Selection from antimony-doped crystals that contain sulfur for a given substitution energy

11 antimony-doped crystals that contain sulfur are candidates. Target substitution energy: 3.2 eV, within 0.1 eV. Each is calculated in turn with PBEsol in VASP. The table gives the change in volume per atom of each candidate, taken from earlier calculations.

| candidate | crystal structure | defect | change in volume (%) |
|---|---|---|---|
| Mg4TeS3 | P3m1 | Sb-doped, cell of 32 atoms | -0.328 |
| CdSnS3 | R32 | Sb-doped, cell of 40 atoms | 1.517 |
| Zn6TeSeS4 | P3m1 | Sb-doped, cell of 48 atoms | -0.495 |
| Hf2Sn2TeS7 | Cm | Sb-doped, cell of 24 atoms | 0.951 |
| ZnGa2S4 | I-4 | Sb-doped, cell of 35 atoms | 4.420 |
| Mg2HgSeS2 | P3m1 | Sb-doped, cell of 24 atoms | 0.951 |
| Mg2Zn2SeS3 | P3m1 | Sb-doped, +1.6% biaxial strain in the (0001) plane, cell of 32 atoms | 1.311 |
| NaAlTeS | Pmm2 | Sb-doped, cell of 32 atoms | -0.192 |
| ZnS | P6_3mc | Sb-doped, cell of 48 atoms | 1.754 |
| SnPbSeS | R3m | Sb-doped, cell of 28 atoms | -0.623 |
| Zn3CdSeS3 | R3m | Sb-doped, cell of 32 atoms | 1.276 |

For antimony-doped crystals that contain sulfur, earlier results link a larger change in volume per atom mostly to a higher substitution energy, which guides the next choice.

1. Start with Sb-doped Mg4TeS3. Its substitution energy is 1.8 eV.
2. That is too low, so the next candidate has a larger change in volume per atom: Sb-doped CdSnS3, with 1.517 %. It gives 1.0 eV.
3. Contrary to the guide, Sb-doped CdSnS3 is further off. Change in volume per atom alone does not set the result. Continuing. Since the value is too low, the next candidate should have a larger change in volume per atom. We take Sb-doped ZnGa2S4 (4.420 %) and find 3.5 eV.
4. This is too high, so a crystal with a smaller change in volume per atom is taken next: Sb-doped ZnS, whose change in volume per atom is 1.754 %. It gives 3.2 eV.

It is within tolerance, so this is the crystal sought.